Target: a minimum direct gap of 6.269 eV for AlN (wurtzite), with a tolerance of 0.020 eV. We vary the strain along [1-100] under uniaxial stress and calculate each case with PBEsol0 in VASP. Before these calculations, the structures had been relaxed with PBEsol. Only -1.2, 0, +1.2 and +2.4 % are possible settings for a run here.

The first run, at 0 %, gives 6.219 eV. Too low, and with a single point the direction is unclear. A second run at +1.2 % gives 6.123 eV. Wrong direction. We switch to -1.2 % on the other side and get 6.307 eV. The target 6.269 eV falls between the results for -1.2 % and 0 %, which sit next to each other in the list of settings. Both miss the tolerance. The best we can do is -1.2 %, with 6.307 eV. Interpolating linearly, the target would be hit at about -0.7 %.